Calculations with Vashishta in LAMMPS 22 Jul 2025 were used to find the biaxial strain in the (0001) plane that brings the mean nearest-neighbour distance of SiO2 (P3_121) to 1.606 Å within 0.001 Å. Within this data set, the setting takes the values -1.5, 0, +1.5 and +3 % only.

Starting at 0 %, the calculation gives 1.595 Å. The value obtained so far is too low, and stretching a crystal usually moves its atoms apart. The search therefore moved to +1.5 %, where the result is 1.601 Å.

A linear estimate based on the last two runs gives about +2.8 %. Of the available settings, +3 % is closest. It yields 1.606 Å. This meets the target within the tolerance, so the search terminates.

Table of all runs, in order of execution:

| strain (%) | mean nearest-neighbour distance (Å) |
|---|---|
| 0 | 1.595 |
| 1.5 | 1.601 |
| 3 | 1.606 |